How biaxial strain in the (001) plane controls the in-plane stress of FePt (P4/mmm)

At what biaxial strain in the (001) plane does the in-plane stress of FePt (P4/mmm) reach 1.6 GPa, within 0.4 GPa? Calculations with SevenNet-0 in SevenNet answer this. We may pick from -1.6, -0.8, +0.8 and +1.6 %. No other setting can be run.

The search begins at +1.6 %, with a result of 3.2 GPa. Here the result is too high. It is known that more stretching needs more tensile stress. Following this, we try −0.8 %. It yields −2.1 GPa. The linear estimate from the last two runs is +0.88 %. Nearest to that is +0.8 %, which gives 1.7 GPa. That is close enough to 1.6 GPa. The search stops after three runs.